The task is to find, among 9 films that contain hafnium, a crystal with a density of states near the Fermi level of 0.93 states/eV per atom within 0.03 states/eV per atom. We use PBEsol in VASP and treat the candidates one by one. The starting point is the mean nearest-neighbour distance of each candidate, which earlier calculations supply as follows.

| candidate | crystal structure | film | mean nearest-neighbour distance (Å) |
|---|---|---|---|
| Hf2Ge(101) | I4/mcm | 6.1 Å | 2.724 |
| CaHfZnIr(110) | F-43m | 4.7 Å | 2.661 |
| HfAlCo2(110) | – | 9 Å, Al at the surface | 2.516 |
| HfTaC2(110) | P4/mmm | 11.3 Å | 2.191 |
| Hf2PtSi3(100) | – | 10 Å, Pt at the surface | 2.508 |
| ZrHf2Si3(001) | – | 8 Å, Zr at the surface | 2.539 |
| Zr2Hf3C5(001) | – | 12 Å, Zr at the surface | 2.271 |
| Hf2SiSn(010) | P2_1/m | 5.9 Å | 2.637 |
| Hf2TaC3(10-10) | P-3m1 | 8.3 Å | 2.143 |

Earlier calculations on films that contain hafnium reveal a trend: the crystals with a larger mean nearest-neighbour distance mostly show a higher density of states near the Fermi level as well. The search follows this trend.

We begin with Hf2PtSi3(100), which gives 0.45 states/eV per atom. This result is too low, so we turn to a crystal with a larger mean nearest-neighbour distance: Hf2Ge(101), whose mean nearest-neighbour distance is 2.724 Å. It gives 0.95 states/eV per atom. Here the result agrees with the target of 0.93 states/eV per atom, which identifies this crystal as the one sought.